### The minimum direct gap of crystals that contain magnesium: a targeted search

This page records a search among 8 crystals that contain magnesium for a minimum direct gap of 1.991 eV (tolerance 0.100 eV). Each candidate was calculated individually with r2SCAN as implemented in VASP 6.6.1. The crystal structures used here had previously been relaxed with PBEsol. The mean atomic mass is available for all candidates and is tabulated here.

| candidate | structure | mean atomic mass (u) |
|---|---|---|
| Mg2ZrTiO6 | I4/m | 28.4 |
| MgCd3Te2S2 | R3m | 85.1 |
| SrMgTi2O6 | P4mm | 30.4 |
| Mg4GaCuO6 | P2/m | 27.2 |
| Mg4PbTe4Se | R3m | 89.4 |
| Mg3Hg2Se3S2 | R3m | 77.5 |
| MgCd2Se3 | Immm | 81.0 |
| MgSO4 | Cmcm | 20.1 |

For crystals that contain magnesium, earlier results indicate that the minimum direct gap is mostly smaller where the mean atomic mass is higher. The choice of candidates follows this tendency. A first calculation on MgCd2Se3 yields 0.582 eV. To raise the result, a candidate with a lower mean atomic mass is needed. Mg3Hg2Se3S2, at 77.5 u, gives 0.601 eV. As the result falls short of the target, the search moves to a lower mean atomic mass. The next candidate, SrMgTi2O6 (30.4 u), yields 2.800 eV. With three runs completed, the search is closed without a result. The wanted crystal is expected to have a mean atomic mass somewhere between 30.4 u and 77.5 u, according to the results and the rule followed throughout, and no untried candidate meets this condition. The closest value was 2.800 eV, found for SrMgTi2O6.